The goal is the shear strain between [1-100] and [0001] at which Nb8CN7 (P-3m1) has a mean nearest-neighbour distance of 2.203 Å, to within 0.002 Å. Runs use PET-OMat-S in UPET. Settings available for runs: 0, +1.5, +3 and +4.5 %. Intermediate values are not covered.

Starting at 0 %, the result is 2.224 Å. +3 % is tried next and gives 2.203 Å. It was the only direction left, because the first run used an extreme setting and its value was too high. With this result inside the tolerance, the search is complete.